Choice of thickness of a film with (11-20) faces for a target work function in MgFeB4 (P6/mmm)

At what thickness of a film with (11-20) faces does MgFeB4 (P6/mmm) have a work function of 4.260 eV, to within 0.006 eV? I find out with calculations in Quantum ESPRESSO 7.5, using PBE. Only the settings 4.5, 6, 7.5 and 9 Å are open to calculation.

The run at 6 Å comes first and gives 4.439 eV. That is too high, and one run does not show which way to go, so I make a second run at 7.5 Å. It gives 4.277 eV. The change was in the right direction but too small, so I take 9 Å next and obtain 4.261 eV. This meets the target of 4.260 eV within the tolerance, so no further run is needed.